**The pressure at which CaMg2As2 (P-3m1) reaches a target lattice thermal conductivity at 300 K**

At which pressure does the lattice thermal conductivity at 300 K of CaMg2As2 (P-3m1) come to 8.4 W/(m K)? We accept results within 0.1 W/(m K). The calculations use PBEsol in VASP. The runs are limited to 0, 1, 2, 3 and 4 GPa.

The first run is at 0 GPa. It gives 5.8 W/(m K). The search started at one end of the range, and the result was too low. That leaves only the settings on one side. I chose 2 GPa for the next run. The result was 7.1 W/(m K). Fitting a straight line to the last two runs, we expect the target at about 4.0 GPa. We run at 4 GPa, as close as we can get. The result is 8.4 W/(m K). This is within the tolerance of the target, so the search ends.